To find the biaxial strain in the (0001) plane for which the maximum zone-centre phonon frequency without LO shift of BaAlSiH (P3m1) equals 1243.9 cm⁻¹ within 0.6 cm⁻¹, we run a series of PBEsol calculations in Quantum ESPRESSO 7.5. The choice is restricted to the settings -2.4, -1.6, -0.8 and 0 %, since runs are possible at these values only.

The first run, at 0 %, gives 1237.6 cm⁻¹.

Next came -1.6 %, which gave 1244.3 cm⁻¹. It was chosen because the first run, made at the outermost setting, had produced a value that was too low, leaving only the settings on one side.

The result falls within the tolerance, which completes the search in two runs.

By interpolation between the runs, 1243.9 cm⁻¹ itself corresponds to about -1.504 %.